At which share of Be replaced by Hf does the lattice parameter a of Be (hcp) reach 2.5801 Å, within 0.0400 Å? I answered this with PBEsol calculations in VASP. The only settings available for runs are 0, 12.5, 75 and 100 %.

I began with 75 % and got 2.9586 Å. Too high so far. With only one point the direction is unclear, so the second run is at 0 %, giving 2.2618 Å. A straight line through the last two runs reaches the target at about 34 %. The nearest setting available is 12.5 %, which gives 2.5697 Å. That is within the tolerance, so the search ends here.

I have put every run from the steps above into the following table, in the order they were made.

<table>
<tr><th>share replaced (%)</th><th>a (Å)</th></tr>
<tr><td>75</td><td>2.9586</td></tr>
<tr><td>0</td><td>2.2618</td></tr>
<tr><td>12.5</td><td>2.5697</td></tr>
</table>